## Searching crystals with the zinc-blende structure for a target Young's modulus

Among 12 crystals with the zinc-blende structure, we search for one whose Young's modulus is 49.47 GPa within 10.00 GPa. The candidates are calculated one by one with PET-OMat-S, using UPET 0.3.1. The table below gives the mean nearest-neighbour distance for each candidate, taken from earlier calculations.

| candidate | mean nearest-neighbour distance (Å) |
|---|---|
| AlN | 1.91 |
| MgTe | 2.82 |
| SiPb | 2.73 |
| AlSb | 2.70 |
| SnPb | 2.97 |
| BeS | 2.11 |
| GaN | 1.97 |
| ZnS | 2.36 |
| PtSi | 2.35 |
| GaSb | 2.69 |
| InN | 2.19 |
| GeC | 1.99 |

In crystals with the zinc-blende structure, as earlier results show, the Young's modulus mostly decreases as the mean nearest-neighbour distance becomes larger. This served as our guide in the search.

First we calculate AlN and obtain 308.07 GPa. The result is above the target. We therefore pick SiPb, whose mean nearest-neighbour distance is larger at 2.73 Å, and obtain 67.34 GPa. A linear estimate from the last two results gives a mean nearest-neighbour distance of about 2.79 Å. The closest remaining candidate is MgTe, at 2.82 Å. It gives 23.57 GPa. The search is stopped at this point. Taken together, the results and the search rule place the mean nearest-neighbour distance of the wanted crystal between 2.73 Å and 2.82 Å, with 49.47 GPa as the aim. No untried candidate has a mean nearest-neighbour distance inside that interval. The nearest value we obtained was 67.34 GPa, for SiPb.